Screening of crystals of three elements for a target minimum direct gap

Target: a minimum direct gap of 0.835 eV, within 0.020 eV, among 8 crystals of three elements. Each candidate is calculated in turn with PBE+SOC in GPAW. The crystal structures had been relaxed with a different method, PBE+D3(BJ), before these calculations. Listed below is the mean atomic mass of each candidate, known beforehand.

| candidate | mean atomic mass (u) |
|---|---|
| WTeSe (P6_3mc) | 130.1 |
| MoTeSe (P6_3mc) | 100.8 |
| La2SeS2 (P-3m1) | 84.2 |
| SnSeS (P3m1) | 76.6 |
| HfSeS (P3m1) | 96.5 |
| ZrSeS (P3m1) | 67.4 |
| Zr2SeS3 (P3m1) | 59.6 |
| TiAsCl (P3m1) | 52.7 |

The choice was guided by earlier results for crystals of three elements: where the mean atomic mass is higher, the minimum direct gap is mostly larger as well. The first candidate is Zr2SeS3, with a minimum direct gap of 0.881 eV. Too high. Next comes TiAsCl, whose mean atomic mass is lower (52.7 u). Result: 0.834 eV. With this, a crystal matching the target of 0.835 eV is identified. The search ends here.